**Dependence of the band gap of GeS (single layer) on biaxial strain in its plane**

This section determines the biaxial strain in its plane for which the band gap of GeS (single layer) is 2.077 eV within 0.010 eV. All runs use HSE06@PBE in GPAW. The geometries were taken from earlier relaxations with PBEsol. Runs are available at 0, +0.5, +1 and +1.5 % and at no intermediate or further settings.

The run at 0 % is the first and gives 1.873 eV. The first run used a setting at one end of the available range, and the result was too low. Only settings on one side are therefore left, and +0.5 % was run next. It gave 1.987 eV.

The straight line through the two most recent results crosses the target at about +0.89 %. At +1 %, the nearest setting available, the result is 2.077 eV. The result is within the tolerance, which ends the search. In total, three runs were needed.